The aim was to find the pressure for which LaScAl2O6 (Imm2) has a density of 5.57 g/cm³, to a tolerance of 0.01 g/cm³. Calculations were carried out with PBEsol in Quantum ESPRESSO 7.5. Runs are available at 0, 1.5, 3 and 4.5 GPa and at no other settings.

The search started at 0 GPa, where the value obtained was 5.45 g/cm³. The next setting, 1.5 GPa, was selected on physical grounds: the value so far was too low, and pressure raises the density. This run gave 5.49 g/cm³. A linear estimate based on the last two runs places the target near 4.5 GPa. We therefore calculated at 4.5 GPa, the closest available setting, and obtained 5.57 g/cm³. The result is within the tolerance, and no further runs were needed. In total the search took three runs.